## Crystals of three elements screened by minimum direct gap

This experiment searches 12 crystals of three elements for a minimum direct gap of 0.69 eV, with a tolerance of 0.10 eV. The minimum direct gap of each candidate is obtained separately with r2SCAN in the unnamed code. No relaxation was performed at this stage. The structures had already been relaxed with PBEsol.

Already available for all candidates is the mean atomic mass, tabulated below.

| candidate | mean atomic mass (u) |
|---|---|
| Sc4InN5 (C2/m) | 36.47 |
| CdPb3Te4 (R-3m) | 155.55 |
| ScB2N3 (P3m1) | 18.10 |
| Al5In3Sb8 (Cm) | 90.84 |
| GaBiS3 (R3c) | 74.98 |
| GaIn3N4 (R3m) | 58.78 |
| SiSn3O8 (C2) | 42.68 |
| ZrHf2O6 (Immm) | 60.47 |
| AlIn2Sb3 (P3m1) | 103.65 |
| ScNiSb (half-Heusler) | 75.14 |
| Sc3InN4 (R-3m) | 38.21 |
| YAlO3 (R-3c) | 32.78 |

Earlier results for crystals of three elements show that those with a higher mean atomic mass mostly have a smaller minimum direct gap. This guides the choice of candidates. The search starts with ScB2N3, which gives 1.69 eV. Above target. Next: SiSn3O8, higher mean atomic mass (42.68 u). Result: 2.70 eV. SiSn3O8 does not follow the working rule: its result lies further from the target. The mean atomic mass cannot be the whole story, so the search proceeds. Since the value lies above the target, AlIn2Sb3 is chosen for its higher mean atomic mass of 103.65 u. Its result is 0.64 eV. The result matches the target of 0.69 eV, so this crystal is the one looked for, found after three runs.